This entry records a search for the pressure at which NiCu (P3m1) has a lattice parameter c of 8.044 Å, to within 0.005 Å. All runs use LDA in CP2K. Calculations could be carried out only at the following settings: 0, 2, 4 and 8 GPa.

Starting at 0 GPa, the calculation yielded 8.098 Å. Given that pressure usually shortens the lattice parameters, a value that is too high indicates on which side the next setting should lie. Accordingly, 4 GPa was chosen and gave 8.047 Å. This result falls within the accepted tolerance around the target of 8.044 Å. No further setting was tested.